Target: an elastic constant C12 of 62.88 GPa, within 3.00 GPa, among 12 crystals that contain lanthanum. Each candidate is calculated in turn with PET-MAD-S 1.6 in UPET.

For each candidate, the volume per atom is already known from earlier calculations:

<table>
<tr><th>candidate</th><th>volume per atom (Å³)</th></tr>
<tr><td>La2ZrS2N2 (P-6m2)</td><td>20.5</td></tr>
<tr><td>LaZn3Si2 (P6/mmm)</td><td>18.1</td></tr>
<tr><td>La2CF (R-3m)</td><td>19.8</td></tr>
<tr><td>LaBi (rock salt)</td><td>36.8</td></tr>
<tr><td>LaCuSbCl (R3m)</td><td>37.2</td></tr>
<tr><td>NaLaTeSe (R3m)</td><td>31.2</td></tr>
<tr><td>LaZnHg2 (Heusler)</td><td>23.5</td></tr>
<tr><td>LaPtSb (P-6m2)</td><td>25.5</td></tr>
<tr><td>La2TiMoN4 (P-6m2)</td><td>12.9</td></tr>
<tr><td>LaSnPb2 (P4/mmm)</td><td>29.2</td></tr>
<tr><td>LaSc2S4Br (P4/mmm)</td><td>29.7</td></tr>
<tr><td>CaLa2Se4 (I-42d)</td><td>26.6</td></tr>
</table>

Guided by earlier results for crystals that contain lanthanum, where a larger volume per atom mostly came with a lower elastic constant C12, the search picks candidates accordingly.

Starting with LaBi gives an elastic constant C12 of 10.86 GPa. Next, CaLa2Se4, picked for its smaller volume per atom of 26.6 Å³ because the last value was too low. It returns 24.47 GPa. The value is below target. A smaller volume per atom should help, so LaZn3Si2 (volume per atom 18.1 Å³) was run next and gives 64.75 GPa. That matches the target of 62.88 GPa, and the search ends after three runs.